**Adjusting pressure to reach a target density for K3NaCu4Mo4N8 (I-4m2)**

Which pressure gives K3NaCu4Mo4N8 (I-4m2) a density of 4.657 g/cm³, within 0.020 g/cm³? Each run is a PET-OMAD-S calculation in UPET. Runs are limited to 0, 1.5, 3, 4.5 and 6 GPa.

First run at 3 GPa: 4.862 g/cm³. So far the result is too high. Because pressure raises the density, the search moves to 1.5 GPa. The result there is 4.770 g/cm³. A straight line through the last two runs reaches the target at about -0.3 GPa. Nearest available setting: 0 GPa, giving 4.668 g/cm³. This meets the target within the tolerance, and no further runs are needed.